Which of 15 crystals of space group Cm that contain selenium reaches a mean nearest-neighbour distance of 2.738 Å, within 0.010 Å? To answer this, I computed the mean nearest-neighbour distance of one candidate at a time with PBE+D3(BJ) in the unnamed code.

I list below the mean atomic mass of each candidate, which is known in advance.

| candidate | mean atomic mass (u) |
|---|---|
| TaNbWSe5S | 98 |
| ZrHf2Se4S2 | 92 |
| BiSbSe3 | 114 |
| W4Te3Se5 | 126 |
| TiSn3SeS7 | 59 |
| HfSn2SeS5 | 73 |
| NbW2Se3S3 | 88 |
| GaSb3Te2Se3S | 96 |
| HfSnSe2S2 | 87 |
| W2SeS3 | 90 |
| P4SeS5 | 36 |
| AlInSe2 | 75 |
| ZrHfTaSe6 | 103 |
| SnSeICl | 90 |
| HfTeSe | 128 |

Within crystals of space group Cm that contain selenium, earlier calculations show that the mean nearest-neighbour distance mostly rises together with the mean atomic mass, such that a higher mean atomic mass means a larger mean nearest-neighbour distance. The search followed this trend.

I started the search with BiSbSe3, whose mean nearest-neighbour distance came out as 2.718 Å.

The result lies below the target, which calls for a higher mean atomic mass. I took W4Te3Se5, at 126 u, and its calculation gave 2.583 Å.

For W4Te3Se5 the value moved away from the target rather than toward it. The mean atomic mass therefore does not account for everything, but I kept using it as a guide. Since the result is below the target, the next candidate was HfTeSe, with a higher mean atomic mass of 128 u. This gave 2.731 Å.

This crystal is therefore the one I was looking for.